Co2NiCu2 (Imm2): biaxial strain in the (010) plane required for a given mean nearest-neighbour distance

We seek the biaxial strain in the (010) plane that brings the mean nearest-neighbour distance of Co2NiCu2 (Imm2) to 2.4570 Å, within 0.0020 Å, using MACE-MPA-0 calculations in MACE 0.3.16. Runs can be made only at -0.5, 0, +0.5 and +1 %.

The first run is at 0 % and gives 2.4679 Å.

Result so far: too high. Known relation: stretching a crystal usually moves its atoms apart. Next setting accordingly: −0.5 %. Value: 2.4564 Å.

This is close enough to the target, and the search ends here after two runs.

For exactly 2.4570 Å, interpolation between runs points to about −0.474 %.